Finding the biaxial strain in the (001) plane that gives In2AsP (P-4m2) a target maximum zone-centre phonon frequency without LO shift

For In2AsP (P-4m2), we look for the biaxial strain in the (001) plane at which the maximum zone-centre phonon frequency without LO shift comes to 279.8 cm⁻¹ within 1.0 cm⁻¹. All runs use PBE and are done in CP2K 2026.2. Runs can be done at -3, -1.5, 0, +1.5 and +3 %, but not at any setting in between or beyond.

The first run, at 0 %, gives 282.8 cm⁻¹. That is too high, and one run does not show which way to go, so a second run is made at +3 %. It gives 275.6 cm⁻¹.

Drawing a straight line through the last two points puts the target near +1.3 %, so we run at +1.5 %, the closest setting available, and get 279.3 cm⁻¹. That falls close enough to 279.8 cm⁻¹, and the search is done.